SnO (P4/nmm): setting the minimum direct gap by number of layers

The task for SnO (P4/nmm) is to find the number of layers that brings its minimum direct gap to 2.1 eV, within 0.1 eV, using PBEsol calculations in GPAW. The geometries used here come from an earlier relaxation with PBE+D3(BJ). We can run at 1, 2, 3 and 4 layers, with nothing in between.

A first run is made at 4 layers and gives 1.7 eV. Undershoot on run one, taken at the limit of the settings. Moving inward to 3 layers, the value is 1.8 eV.

Still short of the target, though the direction was right. Next is 2 layers, with 2.1 eV. Close enough to 2.1 eV. Done after three runs.